### Dependence of the band gap of SrHfO3 (R-3) on the biaxial strain in the (0001) plane and search for a target value

Calculations with LDA, performed in SIESTA 5.4.2, are used to find the biaxial strain in the (0001) plane that brings the band gap of SrHfO3 (R-3) to 4.60 eV within 0.02 eV. All calculations were performed on structures previously relaxed with r2SCAN. Only the settings -1, 0, +1 and +2 % could be sampled in the runs.

The search is started at 0 %, which yields 4.52 eV. As the value is too low and one run gives no indication of the direction to take, the calculation is repeated at +1 %, yielding 4.42 eV. A linear estimate from the last two runs places the target at about -0.8 %. The calculation is therefore performed at -1 %, the closest available setting, and yields 4.61 eV. This result meets the target within the tolerance. The search was accordingly concluded, three runs having been made in all.